This section describes a search among 12 crystals that contain nitrogen for one whose shear modulus equals 143.7 GPa, within 5.0 GPa. Each candidate is calculated individually with PET-OMAD-S in UPET.

The table below lists the previously calculated formation energy for each of the candidates.

```
candidate	structure	formation energy (eV/atom)
Na3LiH8N4	C2	-0.439
HgSnAsN	P3m1	0.442
Zr2HfTiN4	Imma	-1.927
YIn2N3	Immm	-0.527
Ga2In3AsN6	P3m1	-0.001
KN3	R-3m	-0.254
AlB5As3N3	Cm	-0.187
Zr3CN2	C2/m	-1.676
W5MoN6	Pmm2	-0.340
Hf3InN4	Pm-3m	-1.293
Nb3InN4	Pm-3m	-0.658
Zr2HfTiN4	P2/m	-1.938
```

Previous calculations on crystals that contain nitrogen show a tendency for the shear modulus to be lower when the formation energy is higher. This tendency informs the choice of the next candidate.

The first candidate is Hf3InN4, whose shear modulus comes out as 129.2 GPa.

Since the result falls short of the target, the next candidate should have a lower formation energy. Zr3CN2, at −1.676 eV/atom, is selected and yields 144.3 GPa.

This crystal meets the criterion, and no further candidates need to be examined.